Among 15 crystals of space group Imm2, a crystal with a bulk modulus of 119.76 GPa is sought, with a tolerance of 8.00 GPa. Each candidate is calculated in turn, using PET-OMat-S in UPET 0.3.1. The formation energy of each candidate is known from earlier calculations. The following table lists these values.

\begin{tabular}{lr}
\hline
candidate & formation energy (eV/atom) \\
\hline
Co3Re & 0.0811 \\
TaNbAsP & -0.7673 \\
NbNiPt & -0.4863 \\
Hg5TeSe2S2 & -0.1468 \\
AlGaInSb3 & -0.1210 \\
Al5Sb4P & -0.2150 \\
Zr2Ti2VN5 & -1.5785 \\
Al3In2AsP4 & -0.4464 \\
Al3Sb2P & -0.2750 \\
Ce2Al2SiGe & -0.5927 \\
Ge5SnPb4 & 0.2139 \\
Ti2TaAl8W & -0.2735 \\
Ta2SeC & -0.3113 \\
ZrHf3N4 & -1.7746 \\
ZrHf4C2N3 & -1.5382 \\
\hline
\end{tabular}

Among crystals of space group Imm2, a higher formation energy mostly goes with a lower bulk modulus, as earlier results show. The search uses this to choose the next candidate.

1. Hg5TeSe2S2 is calculated first. The result is 41.61 GPa.
2. Since the result is too low, TaNbAsP is chosen next for its lower formation energy of -0.7673 eV/atom. It yields 181.48 GPa.
3. A straight line through the last two points indicates a formation energy of about -0.4935 eV/atom, and NbNiPt, whose formation energy of -0.4863 eV/atom is the nearest among the rest, returns 215.91 GPa.
4. Contrary to expectation, NbNiPt lies further from the target. This shows that the formation energy alone does not decide the outcome. Since the result lies above the target, a crystal with a higher formation energy is taken next: Al5Sb4P, at -0.2150 eV/atom, which gives 53.14 GPa.
5. A straight line through the last two results puts the target at a formation energy of about -0.3260 eV/atom. Of the crystals left, Ta2SeC comes nearest (-0.3113 eV/atom) and gives 206.28 GPa.
6. The result is above the target. The next candidate, Ti2TaAl8W, has a higher formation energy of -0.2735 eV/atom and gives 122.05 GPa.

Ti2TaAl8W gives 122.05 GPa, which meets the target. In total, six runs were needed.